Finding the strain along [001] under uniaxial stress that gives AlGa3O6 (Cm) a chosen uniaxial stress

Which strain along [001] under uniaxial stress gives AlGa3O6 (Cm) a uniaxial stress of -4.78 GPa? We accept any result within 0.50 GPa. To find out, we run LDA calculations in CP2K. Only the following settings can be chosen for a run: -2, -1, +1 and +2 %.

First we try -1 %. We obtain -2.38 GPa.

The current value is too high. Here the physics helps, since more stretching needs more tensile stress. The next setting is therefore -2 %. It gives -4.75 GPa. The result is close enough to the target of -4.78 GPa. We can stop the search now.